### A search over pressure for a target lattice parameter a in Sr2H2BrCl (P4mm)

At which pressure does Sr2H2BrCl (P4mm) reach a lattice parameter a of 3.8863 Å, within 0.0090 Å? We determine this by PBEsol calculations with SIESTA 5.4.2. In this protocol, the allowed settings are fixed to 0, 4, 8, 12 and 16 GPa. Intermediate settings cannot be run.

We begin with 0 GPa, which yields 4.1267 Å.
Known from physics: pressure usually shortens the lattice parameters. With the current value too high, the search moves to 4 GPa and obtains 4.0354 Å.
Drawing a straight line through the last two results, we expect the target near 10.5 GPa. The closest setting we can use is 12 GPa. It gives 3.9119 Å.
Since the last step moved toward the target but fell short, we continue in the same direction to 16 GPa, which yields 3.8671 Å.
The search ends without a match. The settings 12 GPa and 16 GPa are neighbours, and the target of 3.8863 Å lies between their results, but neither result is within the tolerance. The closer of the two is 16 GPa, with 3.8671 Å. A straight line between the two results reaches the target at about 14.3 GPa.